For Al3GaIn2Sb6 (Cm) we seek the share of Sb replaced by As that brings its lattice parameter a to 13.9469 Å, allowing a tolerance of 0.0500 Å. The calculations are run with PBEsol in VASP 6.6.1. Only the settings 0, 16.7, 66.7, 83.3 and 100 % can be computed. Intermediate values are not available.

A first calculation at 0 % yields 14.6934 Å. The opening run, at an extreme setting, gave too high a value. That leaves settings on a single side. Next is 16.7 %, with a result of 14.4845 Å. Drawing a straight line through the two most recent results, we expect the target near 60 %. We therefore run at 66.7 %, the closest setting to hand, and obtain 13.9462 Å. We are within the tolerance, so the search is complete.